To find the biaxial strain in the (11-20) plane that brings the Fermi velocity of KTiS2 (R-3m) to 1.79 ×10⁵ m/s, within a tolerance of 0.01 ×10⁵ m/s, a sequence of PBE calculations was run with VASP. Because runs can be performed only at -3, -1.5, 0, +1.5 and +3 %, the discussion that follows is confined to these settings.

The first run, at 0 %, gives 1.94 ×10⁵ m/s. This value is too high, and since a single run cannot show which direction to take, a second run is made at +1.5 %, giving 1.86 ×10⁵ m/s. A straight line through the last two runs reaches the target at about +2.8 %, and the nearest available setting, +3 %, gives 1.79 ×10⁵ m/s. This value is within the tolerance of the target, so no further runs were needed, and the search was complete after three runs.